Calculations with PBEsol in VASP 6.6.1 determine at which strain along [100] under uniaxial stress the density of Ta3Nb3Sn2 (Pmm2) reaches 12.020 g/cm³ within 0.008 g/cm³. Runs exist for -2, -1, 0, +1 and +2 % and for no other setting.

The first run, at -2 %, gives 12.197 g/cm³. The current value is too high, and stretching a crystal usually lowers its density. Accordingly, 0 % is tried next and yields 12.089 g/cm³. From a straight line through the last two results, the target lies at about +1.3 %. We run at +1 %, the nearest setting available, and obtain 12.042 g/cm³. The last step went the right way but not far enough, so the next run is at +2 %, further on. It gives 12.000 g/cm³. No setting meets the tolerance. The target 12.020 g/cm³ lies between the results for the neighbouring settings +1 % and +2 %, and neither is close enough. The closest is +2 %, with 12.000 g/cm³. Linear interpolation reaches the target at about +1.5 %.